The effective electron mass should be 0.32 mₑ, within 0.03 mₑ. Candidates: 9 crystals of space group Amm2 that contain oxygen, calculated in turn with r2SCAN+rVV10 in VASP. Geometry relaxation was done separately, with PBE. The candidates and their band gaps, as found in earlier calculations, are as follows.

```
candidate  band gap (eV)
Sr2ZrTiO6          2.764
Ca2ZrTiO6          3.429
ZrTiGe2O6          1.835
KLaTi2O6           2.505
KSn2BiO6           1.507
TaPb2BiO6          1.988
NaLuTi2O6          2.867
WMoO6              1.863
TiSnPb2O6          2.126
```

The choice of candidates follows a trend seen earlier for crystals of space group Amm2 that contain oxygen. Those with a larger band gap mostly have a larger effective electron mass.

Starting with ZrTiGe2O6: 0.40 mₑ. Above target. Next is KSn2BiO6, with a smaller band gap of 1.507 eV: 0.31 mₑ. The result is close enough to 0.32 mₑ, and the search ends with this crystal.